# Screening crystals that contain gallium by formation energy

Of 11 crystals that contain gallium, I want the one whose formation energy is -0.937 eV/atom, within 0.040 eV/atom. Calculations with PBE in Quantum ESPRESSO are done for one candidate at a time. The mean atomic mass of each candidate is already known and is listed below.

```
candidate,structure,mean atomic mass (u)
Al4GaN5,C2/m,24.77
GaInAs2,P-4m2,83.60
Ga5Bi3P2,Imm2,103.75
Y4GaN5,R3m,49.54
Al2Ga4Sb2AsP3,Cm,62.02
ScGaN2,R3m,35.67
Ga2In5Sb7,R3m,111.85
AlGaSb2N4,Pm,49.53
GaB2P3,I-4m2,30.71
GaIn7Sb7As,R3m,112.54
AlGaF6,R-3,26.34
```

For crystals that contain gallium, those whose mean atomic mass is higher have mostly had a formation energy that is higher as well, according to earlier results. That guides which candidate comes next.

First candidate: Al2Ga4Sb2AsP3, with a formation energy of -0.317 eV/atom. Since the value is too high, a lower mean atomic mass is needed. ScGaN2 has 35.67 u and gives -0.969 eV/atom. The target is met by ScGaN2, with -0.969 eV/atom, after two runs in all.